Runs with PBE in the unnamed code determine at which biaxial strain in the (100) plane the volume per atom of ZrTi2Pb3O9 (P4mm) comes to 14.6 Å³, within 0.1 Å³. Calculations can be run at -1.2, 0, +1.2 and +2.4 % only.

First run at 0 %: 14.4 Å³. So far the result is too low, and because stretching a crystal usually gives it more volume, the search moves to +1.2 %: 14.7 Å³. The result is within the tolerance, and the search stops.